**Finding the biaxial strain in the (111) plane at which CsCaH3 (cubic perovskite) reaches a given maximum zone-centre phonon frequency without LO shift**

The aim was to find the biaxial strain in the (111) plane at which the maximum zone-centre phonon frequency without LO shift of CsCaH3 (cubic perovskite) reached 1124.0 cm⁻¹, within 5.0 cm⁻¹. Calculations with LDA in VASP 6.6.1 were used to answer this. Runs were possible only at the following settings: -1, 0, +1 and +2 %.

At 0 %, the first run gave 1112.9 cm⁻¹.

As the value fell short of the target and one run could not show the direction, a second run was made at -1 %. It returned 1137.9 cm⁻¹. The search ended without a setting that met the tolerance. The target of 1124.0 cm⁻¹ lay between the results for the neighbouring settings -1 % and 0 %, but neither was close enough. The closer of the two was 0 %, with 1112.9 cm⁻¹. A straight line between the two results reached the target at about -0.4 %.